The task is to pick from 12 crystals of two elements one whose minimum direct gap is 3.94 eV, to within 0.20 eV. I run evGW0@r2SCAN calculations in VASP for one candidate after another. I took the crystal structures from earlier relaxations with r2SCAN. For every candidate the mean atomic mass is known beforehand:

```
candidate    structure  mean atomic mass (u)
SiSn       zinc blende                    73
SiC           P4_2/mnm                    20
Ag2Se             Cmcm                    98
In2O3             C2/m                    56
HfO2            Pca2_1                    70
ZnS        zinc blende                    49
SiC             P6_3mc                    20
MgSe          P4_2/mnm                    52
SiO2            C222_1                    20
CdP2            Pna2_1                    58
MgS           P4_2/mnm                    28
ZnTe          wurtzite                    96
```

Earlier results for crystals of two elements show that those with a higher mean atomic mass mostly have a smaller minimum direct gap. I use this to choose the next candidate. For MgS, my first candidate, I obtain 5.47 eV. The result is above the target. Next I try ZnS, whose mean atomic mass is higher (49 u), and obtain 3.76 eV. This crystal is the answer, and I need no further candidates.